# Picking a crystal by its effective electron mass from crystals that contain tin

Which of 10 crystals that contain tin has an effective electron mass of 0.46 mₑ, within 0.01 mₑ? The effective electron mass is calculated with vdW-DF-cx in SIESTA, one candidate at a time. Before the property calculations, each structure was relaxed with PBEsol.

Previous calculations provide the band gap for each candidate, shown in the table.

```
candidate       structure  band gap (eV)
BaSr2Sn3O9         P4/mmm          0.880
SnSiO4                 P2          2.123
Ba2SrSn3O9         P4/mmm          0.748
BaCaSn2O6          P4/mmm          0.955
BeSnO2              I-42d          0.599
SiGe4SnN8              Pm          1.916
SnC2O6                 C2          2.704
Si2GeSnO8              Pm          2.107
BaSn3Pb2O9         P4/mmm          0.925
HfSi2Ge2Sn3O16       Pmm2          1.551
```

Among crystals that contain tin, a larger band gap has mostly gone with a larger effective electron mass in earlier results, and the search uses this.

Starting with BaSn3Pb2O9, the effective electron mass comes out at 0.20 mₑ.

Too low, so next comes a crystal with a larger band gap: SiGe4SnN8, at 1.916 eV. It gives 0.26 mₑ.

The value falls short of the target, so the next candidate has a larger band gap. SnC2O6, at 2.704 eV, gives 0.70 mₑ.

Linear estimate: band gap ≈ 2.274 eV. Closest remaining candidate: SnSiO4, at 2.123 eV. Result: 0.47 mₑ.

After four runs, SnSiO4 gives 0.47 mₑ, which meets the target.